# CdPbS2O6 (Pm): matching a target density by varying the biaxial strain in the (001) plane

The question was at which biaxial strain in the (001) plane the density of CdPbS2O6 (Pm) reached 5.812 g/cm³, within 0.008 g/cm³. We answered it with PET-OMAD-S calculations in UPET. Runs were possible only at -0.75, 0, +0.75 and +1.5 %.

The first run was at 0 %. It gave 5.924 g/cm³. We had a value that was too high. The physics was clear: stretching a crystal usually lowers its density. So +0.75 % came next. Its result was 5.868 g/cm³. Fitting a straight line to the last two points gave about +1.50 %. At +1.5 %, the nearest available setting, the value was 5.812 g/cm³. This was within the tolerance. The search stopped.